### The estimated Vickers hardness of crystals that contain antimony: a search for a target value

Our question: which of 10 crystals that contain antimony has an estimated Vickers hardness of 3.21 GPa, within 0.10 GPa? We calculate the estimated Vickers hardness for one candidate at a time, with PBE in VASP.

Each candidate's formation energy is known from earlier calculations. The table lists them.

| candidate | formation energy (eV/atom) |
|---|---|
| Al2In2SbAs2P (Pmm2) | -0.29 |
| GaIn2Sb3 (I-4m2) | -0.12 |
| Al3InSbAsP2 (Pmm2) | -0.36 |
| In4Sb3P (Pmm2) | -0.12 |
| Ga3SbAs2 (P3m1) | -0.25 |
| Al5SbAs3P (R3m) | -0.41 |
| Ga4SbAsP2 (Cm) | -0.28 |
| Al4SbAs2P (Cm) | -0.40 |
| GaInSbP (Pmm2) | -0.16 |
| In4SbAsP2 (Amm2) | -0.17 |

For crystals that contain antimony, past results show a trend. When the formation energy is higher, the estimated Vickers hardness is mostly lower. We let this guide the search.

The first candidate is Al5SbAs3P. Its estimated Vickers hardness comes out at 5.75 GPa. Since the value exceeds the target, the next candidate should have a higher formation energy. This is GaInSbP, at -0.16 eV/atom, which yields 4.34 GPa. Above the target, so the next candidate should have a higher formation energy. GaIn2Sb3, at -0.12 eV/atom, gives 3.16 GPa. The search ends here. GaIn2Sb3 comes out at 3.16 GPa, which meets the target of 3.21 GPa.